Calculations with PBEsol in VASP 6.6.1 are used to find, among 12 sulfur-doped crystals, a crystal with a substitution energy of 1.487 eV, within 0.100 eV. The candidates are treated one at a time. Values of the change in volume per atom, obtained in earlier calculations, are available for all candidates and are given below.

```
candidate  crystal structure                                                               defect  change in volume (%)
Ti2MoCN2               P-6m2                                            S-doped, cell of 24 atoms                 4.037
In3AsPN                 P3m1                                            S-doped, cell of 24 atoms                 0.371
Ba2CuO3                 Immm                                            S-doped, cell of 30 atoms                 3.967
WP2                   Cmc2_1                                            S-doped, cell of 36 atoms                -0.009
FeSe2                   Pnnm                                            S-doped, cell of 24 atoms                -1.145
LaBN2                    P-1                                            S-doped, cell of 24 atoms                 3.667
NbN                NiAs type                                            S-doped, cell of 36 atoms                 2.662
Al2SbAs                P-4m2                                            S-doped, cell of 32 atoms                -0.699
AlGa2N3                 P3m1  S-doped, +4.5% biaxial strain in the (0001) plane, cell of 24 atoms                 2.416
Mn6Ni16P7              Fm-3m                                            S-doped, cell of 29 atoms                -0.095
SrF2                fluorite                                            S-doped, cell of 24 atoms                 5.923
Cd3TeSe2                P2_1                                            S-doped, cell of 24 atoms                -1.050
```

For sulfur-doped crystals, previous results suggest that the change in volume per atom and the substitution energy tend to rise together: those with a larger change in volume per atom mostly have a higher substitution energy. This serves as a guide in the present search. Starting with S-doped FeSe2, the calculated substitution energy is -0.202 eV. The result is below the target, which points to a crystal with a larger change in volume per atom. For S-doped In3AsPN, with a change in volume per atom of 0.371 %, the value obtained is -0.777 eV. This departs from the rule of thumb: the result for S-doped In3AsPN lies further from the target, so factors other than the change in volume per atom must also play a part. To raise the result, a candidate with a larger change in volume per atom is selected, namely S-doped NbN (2.662 %). It yields 3.332 eV. A straight line through the last two results places the target at a change in volume per atom of about 1.633 %. Of the remaining candidates, S-doped AlGa2N3 comes nearest, with 2.416 %, and it gives 1.503 eV. As this value is within the tolerance of the target, the search is concluded, and this crystal is the one sought.